### Selecting from films that contain antimony by ionisation energy

Which of 10 films that contain antimony has an ionisation energy of 4.90 eV, within 0.03 eV? We answer this one candidate at a time. Each calculation uses PBEsol in VASP 6.6.1.

Each candidate's band gap was calculated before. The values are listed here.

```
candidate	crystal structure	film	band gap (eV)
Rb3Sb(0001)	P6_3/mmc	16.7 Å	0.2
Li2NbSbO6(11-20)	R-3	7.7 Å	2.1
ZnSnSbP(110)	–	9 Å, P at the surface	0.3
GaSb(10-10)	wurtzite	11.2 Å	0.4
SbTe(10-10)	P-3m1	5.0 Å	0.3
In6SbAs2P3(10-10)	P31m	6.4 Å	0.8
Sb2AsS2(110)	C2/m	7.3 Å	1.0
Al3GaSb4(11-20)	R3m	10.9 Å	0.4
AlGa2Sb2P(11-20)	P3m1	8.4 Å	0.7
MgSnSb2(11-20)	R3m	4.6 Å	0.8
```

Earlier results for films that contain antimony show a pattern. Those with a larger band gap mostly have a higher ionisation energy. This guides the choice. First candidate: Sb2AsS2(110), with an ionisation energy of 5.23 eV. Too high. The next candidate needs a smaller band gap. We take MgSnSb2(11-20), at 0.8 eV. The result is 5.09 eV. The result lies above the target. So we move to a smaller band gap. AlGa2Sb2P(11-20), with 0.7 eV, gives 4.87 eV. That is the crystal we wanted. The search took three runs.